This workflow looks for the pressure that brings the volume per atom of In2CuPS2 (I-4m2) to 23.2 Å³, with a tolerance of 0.1 Å³. The calculations use PET-OMat-S in UPET 0.3.1. Calculations are possible at 0, 1.5, 3, 4.5 and 6 GPa. Settings in between these values are not covered.

The first run, at 4.5 GPa, gives 21.8 Å³.
The current result is too low. Since pressure lowers the volume per atom, the next setting is chosen on the side that corrects this, which is 3 GPa. It gives 22.3 Å³.
A linear estimate from the last two results places the target near 0.3 GPa. The next run is therefore at 0 GPa, the closest setting available, and it gives 23.2 Å³.
The search is complete after three runs, because this value is within the tolerance.